The task is to find the pressure at which the change in volume per atom of TiNbGe2 (Cmmm) reaches −6.5 %, within 0.2 %. PBE calculations in VASP 6.6.1 provide the answer. We can run calculations only at 2.5, 5, 7.5 and 10 GPa.

The search begins at 7.5 GPa, which gives −5.1 %. Too high. Since one point does not fix the direction, a second run at 2.5 GPa follows and yields −1.9 %. A straight line through the last two runs reaches the target at about 9.7 GPa. The nearest available setting is 10 GPa, which gives −6.5 %. This is close enough to −6.5 % to meet the tolerance, so no further runs follow.